Calculations with PBEsol in the unnamed code were used to find the strain along [111] under uniaxial stress at which Sn (diamond) has a mean nearest-neighbour distance of 2.8354 Å, within 0.0010 Å. Only -2, -1, 0, +1 and +2 % are available as settings for these runs.

At 0 %, the first run gave 2.8322 Å. The run so far gave a value that is too low, and stretching a crystal usually moves its atoms apart. This points towards +2 %, which was run next and gave 2.8380 Å.

A straight line through the last two results gives about +1.1 % for the target. The nearest available setting is +1 %, which gave 2.8348 Å. With this result the target of 2.8354 Å is reached within the tolerance, and the search was ended after three runs.